Task: among 8 crystals of three elements, find one with a formation energy of -0.54 eV/atom, within 0.03 eV/atom. Each candidate is calculated separately with AM05+SOC in VASP.

Before starting, look at the volume per atom of the candidates, which earlier calculations provide:

```
candidate              volume per atom (Å³)
Al2PtMo (P4/mmm)                     14.390
MgCuSn (half-Heusler)                19.468
Al2PtRu (P4/mmm)                     13.471
Al2PtW (P4/mmm)                      14.414
MgAgSn (half-Heusler)                22.333
HfPtSi (half-Heusler)                18.207
MgAuSn (half-Heusler)                21.901
MgZnSn (half-Heusler)                21.487
```

Among crystals of three elements, earlier results show that a larger volume per atom mostly goes with a higher formation energy. We use this to choose the next candidate.

1. First, Al2PtW is calculated, giving -0.39 eV/atom.
2. Since the result is too high, we pick a crystal with a smaller volume per atom, namely Al2PtRu (13.471 Å³), and get -0.91 eV/atom.
3. Next, a linear estimate from the last two results gives a volume per atom of about 14.142 Å³, so Al2PtMo (14.390 Å³) is calculated. It gives -0.55 eV/atom.

This crystal matches the target of -0.54 eV/atom within the tolerance, so it is the one we were looking for.